**Finding a crystal with a target density of states near the Fermi level among films with (10-10) faces that contain antimony**

Which of 11 films with (10-10) faces that contain antimony has a density of states near the Fermi level of 1.07 states/eV per atom, within 0.01 states/eV per atom? We calculate the density of states near the Fermi level one candidate at a time with PBE in VASP. Below is the mean nearest-neighbour distance of each candidate, as obtained in earlier calculations.

```
candidate          crystal structure                     film  mean nearest-neighbour distance (Å)
MnSb(10-10)                NiAs type                    3.5 Å                                 2.68
Cr3GeSb2(10-10)                    –  10 Å, Ge at the surface                                 2.62
CuAuSb2(10-10)                 P-3m1                   11.3 Å                                 2.68
PtSb2(10-10)                   P-3m1                   13.8 Å                                 2.67
Cr3Sb2As(10-10)                    –  10 Å, As at the surface                                 2.66
Li2Au2SnSb(10-10)                  –   8 Å, Sb at the surface                                 2.77
PtSb(10-10)                NiAs type                   14.6 Å                                 2.75
HfNi2Sb(10-10)              P6_3/mmc                    3.7 Å                                 2.46
CrSb(10-10)                        –  10 Å, Sb at the surface                                 2.73
Pt3PbSb2(10-10)                    –  11 Å, Pb at the surface                                 2.74
NiSb(10-10)                NiAs type                   13.8 Å                                 2.57
```

For films with (10-10) faces that contain antimony, earlier results link a larger mean nearest-neighbour distance to a lower density of states near the Fermi level in most cases. Candidates are picked with this in mind. Starting with PtSb2(10-10), we obtain 0.49 states/eV per atom. Too low. The next choice is HfNi2Sb(10-10), whose mean nearest-neighbour distance of 2.46 Å is smaller, and its result is 1.07 states/eV per atom. With this, the crystal that was looked for is found.